The question here is at which strain along [110] under uniaxial stress the Fermi velocity of Fe (bcc) reaches 4.09 ×10⁵ m/s, within 0.01 ×10⁵ m/s. We answer it with calculations using SCAN in VASP 6.6.1. The crystal structures were relaxed beforehand with a different method, PBEsol. Calculations are available only at the following settings: 0, +0.75, +1.5 and +2.25 %.

At 0 %, the first run gives 3.89 ×10⁵ m/s. The first run was made at an extreme setting, and the result was below the target. Only one side of the range is left to try. With +1.5 % the value is 4.00 ×10⁵ m/s. Drawing a straight line through the last two results, we expect the target at about +2.73 %. The run at +2.25 %, the nearest setting we can use, gives 4.09 ×10⁵ m/s. With this result the target of 4.09 ×10⁵ m/s is met, and the search ends.

The table below lists every run described above, in the order in which it was made.

```json
[
  {"strain (%)": 0, "mean Fermi velocity (×10⁵ m/s)": 3.89},
  {"strain (%)": 1.5, "mean Fermi velocity (×10⁵ m/s)": 4.00},
  {"strain (%)": 2.25, "mean Fermi velocity (×10⁵ m/s)": 4.09}
]
```